The task is to find the shear strain between [1-100] and [0001] at which Si6GeC5 (P31m) has a band gap of 2.235 eV, within 0.005 eV. For this, calculations are made with HSE06 in the unnamed plane-wave code. The choice of settings is limited, since a run can be set up only at 0, +1.5, +3 and +4.5 %.

To begin with, a calculation is made at 0 %. It gives 2.266 eV.

A value that is too high was found at the first setting, which lies at the edge of the available range. All remaining candidates are on one side of it. +1.5 % is therefore chosen, and the result is 2.238 eV.

The target is therefore met within the tolerance, and the search ends here after two runs.